Which of 9 films with (11-20) faces that contain fluorine has an ionisation energy of 9.740 eV, within 0.300 eV? The ionisation energy is calculated with HSE06 in VASP, one candidate at a time. All geometries come from an earlier relaxation with PBE.

The table lists the band gap of each candidate, taken from earlier calculations.

```
candidate        crystal structure                    film  band gap (eV)
KCaCO3F(11-20)               P-6m2                  10.3 Å            5.5
Sr4HN2F(11-20)                   –   8 Å, H at the surface            1.4
LuF3(11-20)                  P-3m1                   5.8 Å            8.4
Sr4N2ClF(11-20)                  –  8 Å, Cl at the surface            1.4
LuYSe2F2(11-20)               R-3m                   8.1 Å            3.2
Sr4BrN2F(11-20)                  –  8 Å, Br at the surface            1.5
Sr2NF(11-20)                  R-3m                   7.6 Å            1.2
YAgF4(11-20)                  R-3m                   7.9 Å            4.7
Rb2SnF6(11-20)               P-3m1                   9.3 Å            7.1
```

In earlier results for films with (11-20) faces that contain fluorine, band gap and ionisation energy mostly rise together. A candidate with a larger band gap is therefore expected to have a higher ionisation energy.

LuYSe2F2(11-20) comes first. Its ionisation energy is 5.895 eV.

Below the target. Rb2SnF6(11-20) has a larger band gap, 7.1 eV, and gives 9.852 eV.

The result lies within the tolerance, so this is the crystal being sought.